The aim is to find which of 11 gallium-doped crystals that contain sulfur has a substitution energy of 0.73 eV, within 0.10 eV. The substitution energy is calculated for one candidate at a time with PBE+D3(BJ) in VASP. The table lists the change in volume per atom of each candidate, taken from earlier calculations.

| candidate | crystal structure | defect | change in volume (%) |
|---|---|---|---|
| In4Se3S | P3m1 | Ga-doped, cell of 32 atoms | -1.08 |
| TiSnSe2S2 | P3m1 | Ga-doped, cell of 24 atoms | -4.15 |
| Sn2SeS3 | P3m1 | Ga-doped, +1% biaxial strain in the (0001) plane, cell of 24 atoms | -4.07 |
| TiPb2S6 | P-3m1 | Ga-doped, cell of 36 atoms | -3.55 |
| NbWTeS3 | P3m1 | Ga-doped, cell of 24 atoms | 2.60 |
| WMoTeS3 | P3m1 | Ga-doped, cell of 36 atoms | 0.94 |
| W4Se7S | P3m1 | Ga-doped, cell of 36 atoms | 1.20 |
| Sn3Se2S4 | P-3m1 | Ga-doped, cell of 36 atoms | -3.27 |
| TiVS4 | P-3m1 | Ga-doped, −2.4% biaxial strain in the (0001) plane, cell of 24 atoms | 0.77 |
| TaMoS4 | P-6m2 | Ga-doped, cell of 24 atoms | 2.21 |
| PtSnSeS3 | Pm | Ga-doped, cell of 24 atoms | -4.37 |

Earlier results for gallium-doped crystals that contain sulfur show that those with a larger change in volume per atom mostly have a higher substitution energy. This guides the choice of the next candidate.

The search starts with Ga-doped TiSnSe2S2, which gives 0.27 eV. To bring the value up, Ga-doped Sn3Se2S4 is calculated next, with a larger change in volume per atom of -3.27 %. It yields 0.75 eV. This is within the tolerance. The search ends after two runs with this crystal.